At which pressure does SiO2 (rutile) reach a lattice parameter c of 2.6699 Å, within 0.0007 Å? PBEsol calculations in VASP 6.6.1 answer this. The available settings are 0, 2.5, 5 and 7.5 GPa, and no others.

A first run at 0 GPa yields 2.6834 Å. So far the value is too high, and pressure usually shortens the lattice parameters. This points to 2.5 GPa, giving 2.6789 Å. The last two runs, joined by a straight line, point to about 7.5 GPa. At 7.5 GPa, the closest available, the result is 2.6697 Å. This matches 2.6699 Å within the tolerance. The search ends after three runs.